**The mean nearest-neighbour distance of K4ZnSeC (R3m) as a function of biaxial strain in the (0001) plane**

The question is at which biaxial strain in the (0001) plane the mean nearest-neighbour distance of K4ZnSeC (R3m) reaches 2.6844 Å, within 0.0020 Å. Calculations with PET-OMat-S in UPET answer it. Calculations are available only at -3, -2, -1 and 0 %, so the answer must be chosen from these settings.

The first run, at -3 %, gives 2.6746 Å. It is known that stretching a crystal usually moves its atoms apart. The present value is too low, so the search moves to -1 % and obtains 2.6942 Å. A straight line through the two latest results gives about -2.0 % for the target. The nearest available setting, -2 %, yields 2.6842 Å. This agrees with the target of 2.6844 Å within the tolerance, so the search ends after three runs.